The goal is a mean nearest-neighbour distance of 2.425 Å for Zn2CdHgP2Br2 (Pmm2), within 0.002 Å. We look for the share of Br replaced by Cl that gives it. The runs use PET-OMAD-S in UPET 0.3.1. There are runs at 0, 25, 50, 75 and 100 %. Those are the only settings we can use.

Start with 25 %. The value comes out at 2.418 Å. We are below the target. To learn which way to move, we run at 0 %. The result is 2.426 Å. This meets the target 2.425 Å within the tolerance. No more runs are needed.